**Selecting from crystals that contain tungsten by transverse speed of sound**

The task is to find, among 10 crystals that contain tungsten, one whose transverse speed of sound is 2.2 km/s to within 0.1 km/s. Each candidate is calculated in turn with SevenNet-l3i5 in SevenNet. Here are the candidates together with their known mean atomic mass.

| candidate | structure | mean atomic mass (u) |
|---|---|---|
| MgCdW2O8 | P2 | 52.7 |
| W2SiGeO8 | I-4 | 49.7 |
| W2SiGeO8 | Cmm2 | 49.7 |
| PtW3 | Cu3Au type | 186.7 |
| TaWMo2 | F-43m | 139.2 |
| ZrAlWC | P-3m1 | 78.5 |
| TaWC | P3m1 | 125.6 |
| CrCo2WO8 | P2 | 40.1 |
| RuWO5 | Amm2 | 52.1 |
| Ta2W3C2N3 | Pm | 97.9 |

The search is guided by a trend seen in earlier results for crystals that contain tungsten, where a higher mean atomic mass mostly goes with a lower transverse speed of sound. The first candidate is W2SiGeO8 (Cmm2), and its transverse speed of sound comes out as 3.6 km/s. The result is above the target, so the next candidate should have a higher mean atomic mass. We take PtW3, whose mean atomic mass is 186.7 u, and get 1.8 km/s. A straight line through the last two results puts the target at a mean atomic mass of about 156.3 u. Of the candidates left, TaWMo2 comes nearest, with 139.2 u, and it gives 1.8 km/s. Too low. We therefore choose Ta2W3C2N3, with a lower mean atomic mass of 97.9 u, and obtain 3.0 km/s. Drawing a straight line through the two latest results, we expect the target at a mean atomic mass of about 125.4 u. We take TaWC, at 125.6 u, and obtain 2.2 km/s. That is within the tolerance, so this crystal is the one we wanted.